The search runs over 14 crystals that contain sodium. The target electronic permittivity is 2.4, within 0.1. One candidate at a time gets a PBEsol calculation in VASP.

Here is the minimum direct gap of each candidate. We know these from earlier calculations.

```
candidate             minimum direct gap (eV)
NaAgF2 (R-3m)                            1.56
Na3AsS4 (I-43m)                          1.38
Na3CaYSe4 (P-43m)                        2.67
NaSi2N3 (Cmc2_1)                         4.30
BaNaCeAsO6 (F-43m)                       1.75
NaBiF6 (Fm-3m)                           2.90
Na2AlH4ClO4 (P4/nmm)                     4.47
K3NaS2O8 (P-3m1)                         5.57
NaAgBr2 (P4/mmm)                         2.51
Na2MgSe2 (Ibam)                          2.08
Na3GaO3 (C2/m)                           2.51
Na5Br2Cl3 (C2/m)                         4.48
NaSbF6 (Fm-3m)                           5.02
Na3BrCl2 (P-3m1)                         4.17
```

For crystals that contain sodium, a larger minimum direct gap mostly goes with a lower electronic permittivity. That is what earlier results show. So it guides which candidate we pick. We calculate NaSbF6 first and get 1.7. Below target. We go to Na3BrCl2, with its smaller minimum direct gap of 4.17 eV, and get 2.7. The last two results define a straight line. That line reaches the target near a minimum direct gap of 4.42 eV. So we take Na2AlH4ClO4, at 4.47 eV, and get 2.4. This is close enough to 2.4. So this crystal is the one we wanted.